Among 11 crystals that contain sodium, one with an electronic permittivity of 5.45 within 0.20 is the goal. We compute the electronic permittivity candidate by candidate with PBE in VASP.

The following table reports the band gap of each candidate as known from earlier calculations.

| candidate | band gap (eV) |
|---|---|
| NaLaTi2O6 (Fm-3m) | 1.8 |
| K3NaCr2O8 (P-3m1) | 2.9 |
| NaTi2BiO6 (R3) | 2.8 |
| NaNO3 (R-3c) | 3.0 |
| Na2ZrMoO6 (R3) | 2.1 |
| NaSiGeN3 (Cm) | 2.9 |
| Na3LiBr4 (Pm-3m) | 4.2 |
| NaZr2BiO6 (C2/m) | 3.3 |
| RbNaTiF6 (F-43m) | 4.8 |
| NaAlSi2O6 (C2/c) | 5.2 |
| NaScF4 (R-3m) | 6.1 |

Among crystals that contain sodium, a larger band gap mostly goes with a lower electronic permittivity, as earlier results show. The search uses this to pick candidates.

The first candidate is K3NaCr2O8, and its electronic permittivity is 2.72. Since the value is too low, the search moves to NaLaTi2O6, whose band gap is smaller at 1.8 eV. Its result is 6.59. From the last two results, a linear estimate places the target at a band gap of about 2.1 eV. We choose Na2ZrMoO6, whose band gap of 2.1 eV is nearest, and obtain 5.59. This crystal fits the target of 5.45, and the search concludes after three runs in total.